The degree of spin polarisation near the Fermi level of crystals that contain sulfur: locating a match

Which of 9 crystals that contain sulfur has a degree of spin polarisation near the Fermi level of 13.7 %, within 2.0 %? We calculate the degree of spin polarisation near the Fermi level one candidate at a time with PBE+D3(BJ) in VASP.

Each candidate comes with a known mean atomic mass, listed below.

| candidate | structure | mean atomic mass (u) |
|---|---|---|
| VWSe2S2 | P3m1 | 76 |
| ReTeS | P-6m2 | 115 |
| ReWSe2S2 | P-6m2 | 99 |
| VPtS4 | P2/m | 62 |
| ReMoSe2S2 | P-6m2 | 84 |
| VSeS | P-3m1 | 54 |
| MgTiP2S6 | C2 | 33 |
| VMoSe3S | P3m1 | 69 |
| VSn2Te3SeS2 | P3m1 | 90 |

To choose candidates, we use a trend from earlier results: among crystals that contain sulfur, a higher mean atomic mass mostly comes with a lower degree of spin polarisation near the Fermi level.

The first candidate is MgTiP2S6, and its degree of spin polarisation near the Fermi level comes out as 50.0 %. Since the value is too high, we choose VMoSe3S, with a higher mean atomic mass of 69 u, and obtain 32.9 %. Fitting a straight line to the last two results places the target at a mean atomic mass of about 109 u. ReTeS, at 115 u, is the closest of those left, and its result is 12.6 %. The answer is ReTeS: its value of 12.6 % meets the target of 13.7 % after three runs.